## Solving for the biaxial strain in the (0001) plane at which SiC (P6_3mc) reaches a target density

The question is at which biaxial strain in the (0001) plane the density of SiC (P6_3mc) reaches 3.23 g/cm³. A tolerance of 0.01 g/cm³ is allowed. Calculations with PET-OMat-S in UPET 0.3.1 answer it. Only the following settings can be computed: -2, -1, 0, +1 and +2 %.

A run at 0 % comes first. It returns 3.17 g/cm³. The value so far is too low. We know that stretching a crystal usually lowers its density. The next setting is therefore -2 %. It gives 3.29 g/cm³. Draw a straight line through the last two points. It meets the target near -1.0 %. At -1 %, the closest setting, we get 3.23 g/cm³. This is close enough. The search is complete after three runs.